We look for the pressure at which FeCoNi6B4 (Amm2) has a mean nearest-neighbour distance of 2.1011 Å (to within 0.0010 Å), using PET-OMat-S in UPET. Runs can be performed at 0, 4, 8 and 12 GPa, but not at any intermediate setting.

Starting at 0 GPa, we obtain 2.1185 Å. Because pressure usually brings the atoms closer together, a value that is too high points toward 4 GPa. That run gives 2.1095 Å. Fitting a straight line to the last two runs gives about 7.7 GPa. Running at 8 GPa, the nearest setting, yields 2.1007 Å. The run at 8 GPa gives 2.1007 Å and meets the target, so the search ends after three runs.